Finding the strain along [1-100] under uniaxial stress that gives SiGe (P3m1) the wanted mean nearest-neighbour distance

For SiGe (P3m1) I looked for the strain along [1-100] under uniaxial stress that gives a mean nearest-neighbour distance of 2.3849 Å, accepting a deviation of up to 0.0008 Å. The calculations were done with Tersoff in LAMMPS 22 Jul 2025. My runs are limited to -1.5, -1, -0.5 and 0 %.

At 0 % the result is 2.3872 Å. The value so far is too high. Since stretching a crystal usually moves its atoms apart, I moved to -0.5 %, which gave 2.3834 Å. I have to report that none of the settings fits. -0.5 % and 0 % are neighbours and bracket 2.3849 Å, but both are outside tolerance. Of the two, -0.5 % is closer at 2.3834 Å. A linear estimate between them gives about -0.30 %.